### Adjusting biaxial strain in the (0001) plane to set the volume per atom of GaIn6Sb7 (R3m)

The question was at which biaxial strain in the (0001) plane the volume per atom of GaIn6Sb7 (R3m) reached 36.18 Å³, within 0.08 Å³. It was answered with PBE calculations in the unnamed code. Runs were available for -1.6, -0.8, 0, +0.8 and +1.6 %, and only for these.

The first run, at -1.6 %, gave 34.77 Å³.

The value so far was too low. Because stretching a crystal usually gives it more volume, the next run used 0 %, which gave 35.60 Å³.

A straight line through the last two runs reached the target at about +1.12 %. The nearest available setting was +0.8 %, which gave 36.01 Å³.

The last step went the right way but not far enough, so +1.6 %, further on, was run next. It gave 36.42 Å³.

No setting met the tolerance. The target of 36.18 Å³ lay between the results for the neighbouring settings +0.8 % and +1.6 %, but neither was close enough. The closest was +0.8 %, with 36.01 Å³, and a straight line between the two results reached the target at about +1.13 %.